I searched for the pressure that gave HfTi2TaSi4 (Pmmm) a lattice parameter b of 4.3367 Å within 0.0200 Å, calculating each setting with MACE-MPA-0 in MACE 0.3.16. The calculations could only be run at 0, 4, 8, 12 and 16 GPa.

The starting point was 0 GPa, and the run there gave 4.5324 Å. The result so far was too high, and pressure usually shortens the lattice parameters. That pointed to 8 GPa as the next setting, which gave 4.3499 Å. That was within the tolerance of the target, so the search stopped there.